**Control of the biaxial strain in the (001) plane to set the volume per atom of SnSiO4 (I4_1md)**

For SnSiO4 (I4_1md), the biaxial strain in the (001) plane required for a volume per atom of 10.58 Å³ within 0.03 Å³ is located by successive rigid-ion Morse runs in LAMMPS 22 Jul 2025. Calculations are available only at the following settings: -1.2, 0, +1.2 and +2.4 %.

The first run, at 0 %, gives 10.21 Å³.

The current value is too low. Since stretching a crystal usually gives it more volume, the next run uses +2.4 % and gives 10.58 Å³.

As this is within tolerance of the target value, no further runs are needed.